At which pressure does the minimum direct gap of CdS (wurtzite) come to 1.196 eV, give or take 0.007 eV? We answer this with PBEsol runs in GPAW. The available settings are limited to 0, 1.5, 3, 4.5 and 6 GPa, and the answer must be sought among these.

At 0 GPa the first run comes out at 1.082 eV. First run was at the edge of the available settings, and the value fell short. That leaves only settings on one side to try. Running 3 GPa next: 1.172 eV. The linear estimate says about 3.8 GPa. We ran the nearest available setting, 4.5 GPa, and got 1.209 eV. The target of 1.196 eV falls between the results for 3 GPa and 4.5 GPa, two neighbouring settings, but neither is within the tolerance. The closest is 4.5 GPa, at 1.209 eV. A straight line between the two results reaches 1.196 eV at about 4.0 GPa.